Finding the strain along [010] under uniaxial stress that gives Si2N2O (Cmc2_1) a chosen uniaxial stress

The target is a uniaxial stress of -5.031 GPa for Si2N2O (Cmc2_1), with a tolerance of 0.500 GPa. Runs with PET-OMat-S in UPET are made at different values of the strain along [010] under uniaxial stress until it is met. No settings other than -2.4, -1.2, +1.2 and +2.4 % can be run.

The search begins at +1.2 %, which yields 2.678 GPa. Because more stretching needs more tensile stress, the search can respond to a value that is too high in a definite way. It continues with -2.4 %. That run gives -5.253 GPa. This lies within the tolerance of the target, and the search ends. Between the runs, the value would equal -5.031 GPa at roughly -2.30 %.